This entry searches 9 crystals that contain oxygen for a formation energy of -1.9975 eV/atom within 0.0200 eV/atom, calculating one candidate at a time by BLYP+D3 in SIESTA. From earlier calculations, the candidates have the volumes per atom shown here.

```
candidate    structure  volume per atom (Å³)
Mg3ZnSO3          Amm2                  11.8
ZnCdO2            Cmmm                  15.2
Rb2K2Br2O       I4/mmm                  36.1
Mg3ZnO4           Cmmm                   9.6
Mg2Zn3Cd2O7        R3m                  13.8
Si2GeO6             C2                  12.7
CaZn2CdO4         Amm2                  15.4
Mg3ZnS2O2         Cmmm                  14.4
Cs2Rb2Br2O      I4/mmm                  42.0
```

Earlier results for crystals that contain oxygen show that those with a larger volume per atom mostly have a higher formation energy, and I use this to guide the choice. Cs2Rb2Br2O comes first and gives -1.9760 eV/atom. Since the result lies above the target, I choose a candidate with a smaller volume per atom. It is Rb2K2Br2O (36.1 Å³), and the result is -2.0136 eV/atom. The search is complete after two runs, since this is the crystal sought.